Among 10 films that contain selenium, we look for one with a surface energy of 0.426 J/m², to within 0.010 J/m². Calculations use PET-MAD-S 1.6 in UPET 0.3.1, one candidate per run.

The table below lists the mean nearest-neighbour distance for each candidate, taken from earlier calculations.

```
candidate          crystal structure    film  mean nearest-neighbour distance (Å)
Mg2Zn2HgSe5(100)               I-4m2   6.2 Å                                2.480
PbSe(001)                  rock salt  15.4 Å                                2.949
Zn2HgTe2Se(100)                 Imm2   4.3 Å                                2.521
Pb2TeSe(110)                    P4mm   6.3 Å                                2.865
Cs2Rb2Se3S3(010)                  Cm  11.9 Å                                2.700
Hg2TeSe(11-20)                  P3m1   4.6 Å                                2.627
GaAgSe2(110)                   I-42d   6.3 Å                                2.413
MgCd2Te2Se(11-20)               P3m1   9.1 Å                                2.678
Zn3Se2S(11-20)                  P3m1   8.0 Å                                2.340
Zn3Cd2TeSe4(100)                Imm2   4.2 Å                                2.448
```

For films that contain selenium, earlier results show that the surface energy is mostly lower where the mean nearest-neighbour distance is larger. We let this guide the search. Candidate one: Cs2Rb2Se3S3(010). Result: 0.244 J/m². That's too low, so next is a crystal with a smaller mean nearest-neighbour distance: Zn3Se2S(11-20), at 2.340 Å. It gives 0.448 J/m². The linear estimate from the last two results points to a mean nearest-neighbour distance near 2.379 Å. The nearest remaining crystal is GaAgSe2(110) (2.413 Å), which gives 0.369 J/m². The search ends here without a match. Going by the results so far and the rule that guided the search, the crystal we want should have a mean nearest-neighbour distance between 2.340 Å and 2.413 Å, but none of the untried candidates falls in that range. The closest result came from Zn3Se2S(11-20), at 0.448 J/m².